# The shear modulus across crystals that contain tungsten and the search for a desired value

Calculations with VASP, using PBEsol, are performed candidate by candidate in order to find which of 12 crystals that contain tungsten has a shear modulus of 61.6 GPa, within 7.0 GPa. Previous calculations provide the volume per atom for all of the candidates. These values are given below.

| candidate | structure | volume per atom (Å³) |
|---|---|---|
| WSiAs | P4/nmm | 15.23 |
| Ta2WN3 | P-6 | 11.07 |
| VWC2 | P-3m1 | 9.80 |
| BaW2O6 | P-31m | 15.28 |
| WSi2 | I4/mmm | 13.38 |
| WAs2 | C2/m | 16.73 |
| WMo2Si6 | C222 | 13.25 |
| WTeS | F-43m | 21.84 |
| Ru2WMo | P4/mmm | 14.46 |
| WAs | I4_1md | 16.04 |
| WPN | P3m1 | 12.17 |
| WC | zinc blende | 12.70 |

Among crystals that contain tungsten, a larger volume per atom has generally gone together with a lower shear modulus in earlier results. The search makes use of this.

We begin with Ta2WN3, which gives 141.1 GPa. This is too high, so a crystal with a larger volume per atom is taken next: Ru2WMo, whose volume per atom is 14.46 Å³. It gives 131.0 GPa. The next candidate, WAs2, has a larger volume per atom, namely 16.73 Å³, since the last result was too high. Its value is 95.2 GPa. To lower the result, a candidate with a larger volume per atom is needed, and WTeS (21.84 Å³) is calculated next, giving 13.9 GPa. Taken together, the results so far and the rule that guided the search require the sought crystal to have a volume per atom between 16.73 Å³ and 21.84 Å³, yet none of the candidates still untried falls within that interval. The closest result, 95.2 GPa, was that of WAs2.